# CuPt (P4/mmm): setting the change in volume per atom by adjusting the pressure

To find the pressure at which CuPt (P4/mmm) has a change in volume per atom of -5.41 % (within 0.20 %), I did a series of PET-OMat-S runs with UPET. The calculations can only be run at 3, 6, 9 and 12 GPa.

To begin with I did a run at 6 GPa and got -2.97 %. Since the result is above the target and one run says nothing about the direction, I ran a second calculation at 9 GPa, which came to -4.27 %. Fitting a straight line to the last two runs points to about 11.6 GPa. The run at 12 GPa, as close to that as the settings allow, gave -5.48 %. That falls within the tolerance, so no further runs were needed.